### Searching crystals of four elements for a chosen effective hole mass

We look for a crystal with an effective hole mass of 2.3 mₑ within 0.1 mₑ among 12 crystals of four elements. Each candidate gets its own optB88-vdW calculation in SIESTA. All structures were relaxed with r2SCAN before these calculations. For each candidate, the table gives the band gap known from earlier calculations.

| candidate | structure | band gap (eV) |
|---|---|---|
| Cd3TeSeS | Imm2 | 0.508 |
| YScAlN3 | C2/m | 0.380 |
| Mg3CdSeS3 | Amm2 | 2.130 |
| Ba3Sr2CaO6 | P-62m | 2.684 |
| Ba3SrCa2O6 | P-62m | 2.671 |
| CdSi2SnO6 | C2/c | 2.992 |
| ZrSnPb2O6 | P4mm | 2.281 |
| HfSi2GeO8 | P3 | 4.801 |
| Y2Sc5InN8 | Pm | 0.440 |
| Li4TaNb3O12 | R3 | 3.456 |
| Y2Sc2InN5 | C2/m | 0.776 |
| BaSrPt2O6 | P-6m2 | 1.647 |

Among crystals of four elements, a larger band gap mostly goes with a larger effective hole mass, according to earlier results. This guides our choice of candidates.

The search begins with Ba3SrCa2O6 and obtains 0.9 mₑ. Too low, so we turn to a larger band gap and pick HfSi2GeO8 (4.801 eV). The result is 2.3 mₑ. That matches the target 2.3 mₑ within the tolerance, and the search stops at this crystal after two runs.